# Crystals of space group P-3m1 that contain cobalt: identification of a crystal with a specified Young's modulus

Which of 10 crystals of space group P-3m1 that contain cobalt has a Young's modulus of 198.94 GPa, within 6.00 GPa? The Young's modulus is calculated with PBEsol in VASP, one candidate at a time. From earlier calculations, the formation energy is available for every candidate. These values are tabulated below.

```
candidate,formation energy (eV/atom)
Al3Co2Ir,-0.728
CoCu,0.060
ZnCoTe2,-0.083
CoCuSn2,-0.079
AlCo2Ge2,-0.368
CoAuSn2,-0.188
Al3CoIr2,-0.836
AlGa2Co2,-0.358
Al3Co2Rh,-0.761
Co2Cu,0.075
```

Earlier results for crystals of space group P-3m1 that contain cobalt show that those with a higher formation energy mostly have a lower Young's modulus. This trend, which holds for crystals of space group P-3m1 that contain cobalt, was used to guide the choice.

The first candidate is CoAuSn2. Its Young's modulus comes out as 126.88 GPa. The value falls short of the target. A lower formation energy is chosen, that of AlGa2Co2 (−0.358 eV/atom), giving 196.63 GPa. This crystal is the one sought, and the search ends here.